### Transverse speed of sound across crystals that contain cobalt and the search for a target value

The question here is which of 12 crystals that contain cobalt has a transverse speed of sound of 1.816 km/s, within 0.080 km/s. The transverse speed of sound is calculated with PET-OMat-S in UPET, one candidate at a time. We already have the mean nearest-neighbour distance of each candidate from earlier calculations. I have listed them here:

```
candidate,mean nearest-neighbour distance (Å)
Hf2CoPd (Heusler),2.8091
ZrVCo4Si4 (C2/m),2.3288
Co6AgIr (P-6m2),2.5077
Co3RuSi8 (R-3m),2.3191
CoCuSnBi (P3m1),2.5884
MnFe2CoNi8 (P4mm),2.4893
CoNi2AuSn4 (P2/m),2.5765
HfCoNi (Imma),2.5615
TlCo3N (Pm-3m),2.1061
CoNiPtSi3 (R3m),2.3237
AlCoNiIr (Pmmm),2.5745
CoCu2SiTe4 (I-42m),2.5730
```

What helps here is that, for crystals that contain cobalt, earlier results show a larger mean nearest-neighbour distance mostly going with a lower transverse speed of sound. I picked candidates on that basis. I started with Co3RuSi8, which gave 3.412 km/s. Since the result is above the target, I moved to a larger mean nearest-neighbour distance and took Hf2CoPd (2.8091 Å), which gave 1.466 km/s. The result lies below the target. The next candidate was CoCuSnBi, with a smaller mean nearest-neighbour distance of 2.5884 Å, and it gave 1.894 km/s. Since that is close enough to 1.816 km/s, this crystal is the one the search was meant to find, and the search ends after three runs.